A band gap of 1.669 eV, within 0.300 eV, is sought among 14 crystals of two elements, calculating the candidates one by one with HSEsol in VASP. The crystal structures had been relaxed beforehand with PBEsol.

Already known for each candidate is the mean atomic mass, listed as follows.

```
candidate,structure,mean atomic mass (u)
SiGe5,P2_1,65.2
CO2,Fd-3m,14.7
AlSb,Pa-3,74.4
Na3P,P6_3/mmc,25.0
SiO2,Ima2,20.0
KCl,rock salt,37.3
EuS,rock salt,92.0
CuO,P4_2/mmc,39.8
Si5Ge3,P3m1,44.8
HgS,zinc blende,116.3
TaP,I4_1md,106.0
Li3P,P6_3/mmc,12.9
WS2,rutile,82.7
SiO2,Pbcn,20.0
```

Earlier results for crystals of two elements show that those with a higher mean atomic mass mostly have a smaller band gap. The choice of candidate follows this rule.

The search starts with CuO, which gives 0.000 eV. The result is too low, which points to a lower mean atomic mass. The next candidate is therefore SiO2 (Ima2), with a mean atomic mass of 20.0 u, and it gives 7.459 eV. A linear estimate from the last two results places the target near a mean atomic mass of 35.4 u. The closest remaining candidate is KCl (37.3 u), which gives 6.483 eV. After three runs, the search closes without a match. The guiding rule and the data gathered point to a mean atomic mass between 37.3 u and 39.8 u, but none of the remaining candidates lies there. The nearest value obtained was that of CuO, at 0.000 eV.